### Search over pressure for a set lattice parameter a of BaInP (I4_1md)

Search for the pressure that brings the lattice parameter a of BaInP (I4_1md) to 4.74 Å, within 0.01 Å, using PBEsol calculations in Quantum ESPRESSO. Only 0, 1.5, 3 and 4.5 GPa can be run, and nothing else is available.

At 0 GPa the result is 4.81 Å. As the value is too high and pressure usually shortens the lattice parameters, the search moves to 3 GPa. This gives 4.69 Å.

From a linear estimate the target lies at about 1.7 GPa. The run at 1.5 GPa, as near as is available, gives 4.74 Å. That meets the target of 4.74 Å within tolerance. No further runs needed.